Finding a specified minimum direct gap among crystals that contain germanium

Aim of this experiment: find, among 11 crystals that contain germanium, one with a minimum direct gap of 3.56 eV (tolerance 0.10 eV). Method: optB86b-vdW in VASP 6.6.1, one candidate after the other. The calculations used structures that had first been relaxed with PBE.

The following table gives the known mean atomic mass of the candidates.

```
candidate   structure  mean atomic mass (u)
SiGe             Pmma                    50
GeCO4              Cc                    25
In2Ge2O7         C2/m                    44
Ge2SnTe3        P-3m1                   108
Li2WGeO6          R-3                    37
Sc2GeTe3Se       Imm2                    89
Ge2SiN4         I-42d                    33
Ge2SiN4            Cc                    33
Hf5GeN8            Pm                    77
HfGeO4         I4_1md                    53
Si3Ge3N8           Cc                    30
```

For crystals that contain germanium, earlier results indicate that the minimum direct gap is mostly smaller when the mean atomic mass is higher. The next candidate is chosen with this in mind.

1. We start with Ge2SiN4 (Cc) and obtain a minimum direct gap of 2.48 eV.
2. We are below the target and go to a lower mean atomic mass: the calculation for GeCO4, with a mean atomic mass of 25 u, yields 3.60 eV.

This value matches the target of 3.56 eV, so the crystal is the one sought, and we stop here.